### SiO2 (rutile): control of the band gap by variation of the biaxial strain in the (100) plane

Runs at different values of the biaxial strain in the (100) plane were performed with G0W0@PBE in ABINIT in order to bring the band gap of SiO2 (rutile) to 7.69 eV, within 0.06 eV. Prior to these calculations, all structures had been relaxed with PBEsol. The set of settings for which runs are possible is limited to -2, -1, 0, +1 and +2 %.

The first calculation, at 0 %, gives 7.92 eV. A second run is required because the first value lies above the target and a single point does not indicate the direction. At +1 %, 7.65 eV is obtained. Since the deviation from 7.69 eV is within the tolerance, this setting was accepted and the search was terminated after two runs.